One of 12 crystals that contain scandium is to be identified whose shear modulus comes to 85 GPa, within 3 GPa. The candidates are calculated in turn with SevenNet-0+D3(BJ) in SevenNet.

Earlier calculations provide the volume per atom for all candidates. These values are collected below.

| candidate | volume per atom (Å³) |
|---|---|
| Sc2AsPO8 (I-4m2) | 11.17 |
| Sc2H3Br3 (R32) | 16.47 |
| Y6ScInN8 (R-3m) | 13.86 |
| ScInN2 (I4_1/amd) | 11.99 |
| Sc2I3Br3 (R3) | 34.41 |
| ScSbTeSe2 (R3m) | 26.47 |
| ScGaIn2O6 (R-3) | 11.93 |
| YScN2 (P4/mmm) | 13.00 |
| Ba2ScNbO6 (Fm-3m) | 14.19 |
| Sc2Sb2Te3Se3 (Cm) | 27.47 |
| YSc6N7 (Immm) | 11.70 |
| ScGa2InO6 (Cm) | 12.18 |

Within crystals that contain scandium, those with a larger volume per atom have in earlier results mostly shown a lower shear modulus. The next candidate is chosen with this in mind.

For YSc6N7, the first candidate, the calculation gives 106 GPa.

This is too high, so a crystal with a larger volume per atom is taken next: Sc2H3Br3, with a volume per atom of 16.47 Å³. It gives 26 GPa.

The last two results, connected by a straight line, point to a volume per atom of about 12.95 Å³. The next candidate is therefore YScN2, whose volume per atom of 13.00 Å³ is closest. Its result is 102 GPa.

A straight line through the two latest results reaches the target at a volume per atom near 13.78 Å³. With 13.86 Å³, Y6ScInN8 is the nearest remaining candidate and gives 83 GPa.

This is the crystal that was looked for, and the search stops here.